## Matching a target density in Ga4Te2SeS (P3m1) by varying the biaxial strain in the (0001) plane

The target is a density of 5.26 g/cm³ for Ga4Te2SeS (P3m1), to within 0.02 g/cm³. Runs with PET-MAD-S 1.6+D3(BJ) in UPET at different values of the biaxial strain in the (0001) plane are used to locate it. The available settings for this search are -2.4, -1.2, 0, +1.2 and +2.4 %, so the answer has to be taken from these alone.

At 0 %, the starting point, the result is 5.06 g/cm³. Because stretching a crystal usually lowers its density, a result that is too low tells us which side of the range to try next. We therefore choose −2.4 % and obtain 5.25 g/cm³. This lies within the tolerance, which completes the search.